## Density of states near the Fermi level of Fe (I4/mmm) as a function of biaxial strain in the (001) plane

For Fe (I4/mmm), the density of states near the Fermi level depends on the biaxial strain in the (001) plane. This search finds the biaxial strain in the (001) plane that gives a density of states near the Fermi level of 1.15 states/eV per atom, within 0.01 states/eV per atom. The calculations are done with SCAN in VASP. PBE was used for an earlier relaxation of the crystal structures. Only the settings -1, 0, +1 and +2 % are available for runs.

Run one uses 0 %. It yields 1.06 states/eV per atom. The target is higher than this result. A second point is needed to find the direction. At -1 %, the value is 0.98 states/eV per atom.

A straight line through the last two runs reaches the target at about +1.1 %. The nearest available setting is +1 %. The run at +1 % gives 1.15 states/eV per atom. The target of 1.15 states/eV per atom is reached within the tolerance. The search stops after three runs.